This section looks for the share of O replaced by S that gives ZrHfN2O (Cm) a lattice parameter c of 8.325 Å, within 0.030 Å. All runs use MACE-MPA-0+D3(BJ) in MACE. Calculations are available only at 0, 33.3, 66.7 and 100 %.

At 66.7 %, the first run gives 8.544 Å. The result is too high. A single run cannot show the direction. The next run is at 0 %, and it gives 8.170 Å.

By a straight line through the last two results, the target lies at about 28 %. Of the available settings, 33.3 % is nearest. It yields 8.329 Å. This is within the tolerance. The search ends here.